Tuning the mean nearest-neighbour distance of Ca (fcc) by share of Ca replaced by Ag

The question is at which share of Ca replaced by Ag the mean nearest-neighbour distance of Ca (fcc) reaches 3.123 Å, within 0.050 Å. It is answered by calculations with PBEsol in VASP 6.6.1. At settings other than 0, 25, 50, 75 and 100 %, no runs could be done.

The calculation at 75 % serves as a starting point and gives 3.035 Å. The result falls short of the target, and one run alone does not show which way the setting should change. A second run at 25 % gives 3.509 Å. The target lies between the results at 25 % and 75 %. The next run is therefore at 50 %, between the two, and gives 3.154 Å. This result is close enough to the target of 3.123 Å, so the search stops here, after three runs in total.